This section finds, by r2SCAN calculations in VASP 6.6.1, the share of Nb replaced by W at which the volume per atom of TaNbC2 (P-6m2) comes within 0.030 Å³ of 11.563 Å³. Calculations are available only at 0, 33.3, 66.7 and 100 %.

The first run, at 100 %, gives 10.962 Å³. The value from the first run, taken at the outermost setting, was too low. This left one side of the range open, and 33.3 % was tried next, with the result 11.363 Å³.

By a linear estimate from the two latest runs, the target lies at about 0 %. The run is made at 0 %, the nearest possible setting, and gives 11.573 Å³. This satisfies the tolerance for the target value 11.563 Å³, and the search ends after three runs.

All runs described above are listed below in the order in which they were carried out.

| share replaced (%) | volume per atom (Å³) |
|---|---|
| 100 | 10.962 |
| 33.3 | 11.363 |
| 0 | 11.573 |